The minimum direct gap of SnC (zinc blende) depends on the thickness of a hydrogen-capped film with (110) faces. We look for the thickness of a hydrogen-capped film with (110) faces that gives 3.297 eV, within 0.080 eV. For this we run PBE+D3 calculations in GPAW. Before these calculations, all structures were relaxed with PBEsol. Settings in between cannot be run. The allowed settings are 3.6, 5.3, 7.1 and 8.9 Å.

A first run at 7.1 Å gives 2.168 eV.

This value is too low. One run does not show which way to go. So we make a second run at 8.9 Å. It gives 1.827 eV.

The direction was wrong. We switch to the other side with 3.6 Å. This gives 3.352 eV.

This value is close enough to the target. No further runs are needed.